Which pressure brings In2Cu (Amm2) to the target lattice parameter a?

Using PET-OMAD-S in UPET, we look for the pressure at which In2Cu (Amm2) has a lattice parameter a of 4.246 Å, give or take 0.001 Å. We can only run the calculation at 0, 0.5, 1, 1.5 and 2 GPa.

To begin with, we calculate at 0 GPa and get 4.260 Å.

The value so far is too high. Since pressure usually shortens the lattice parameters, the next setting to try is 0.5 GPa, which gave 4.254 Å.

A linear estimate based on the last two runs gives about 1.17 GPa. The closest available choice is 1 GPa, which yields 4.246 Å.

That is within the tolerance, so the search stops here.

Below is the full list of runs described so far, in the order in which they were made.

| pressure (GPa) | a (Å) |
|---|---|
| 0 | 4.260 |
| 0.5 | 4.254 |
| 1 | 4.246 |